We are looking for a crystal with a density of 8.5 g/cm³, within 0.2 g/cm³, among 12 crystals of space group Pm. The density of each candidate is calculated with PBE+D3(BJ) in the unnamed plane-wave code, one by one. What we already know is the mean atomic mass of each crystal:

<table>
<tr><th>candidate</th><th>mean atomic mass (u)</th></tr>
<tr><td>W2Mo2SeS7</td><td>71.91</td></tr>
<tr><td>Bi4SeS5</td><td>107.52</td></tr>
<tr><td>Ge4TeSeS6</td><td>57.45</td></tr>
<tr><td>HfWMo2Se3S5</td><td>79.29</td></tr>
<tr><td>Al3B5P8</td><td>23.92</td></tr>
<tr><td>W2Mo2Te5Se3</td><td>119.54</td></tr>
<tr><td>Al3B5Sb8</td><td>69.32</td></tr>
<tr><td>Al3B5N8</td><td>15.44</td></tr>
<tr><td>NbWMo2S8</td><td>60.43</td></tr>
<tr><td>NbInSe2S2</td><td>71.63</td></tr>
<tr><td>Al3B5As8</td><td>45.90</td></tr>
<tr><td>TiPtSe2S2</td><td>77.50</td></tr>
</table>

For crystals of space group Pm, earlier results show that mean atomic mass and density tend to rise together: a higher mean atomic mass mostly means a higher density. We use this to pick the next candidate.

The search begins with TiPtSe2S2, giving 6.6 g/cm³.

That is too low, so the next pick has a higher mean atomic mass: Bi4SeS5, at 107.52 u. It gives 6.9 g/cm³.

The value lies below the target. A crystal with a higher mean atomic mass should help, so W2Mo2Te5Se3 (119.54 u) is next, giving 8.6 g/cm³.

So this is the crystal we set out to find, and it took three runs to get there.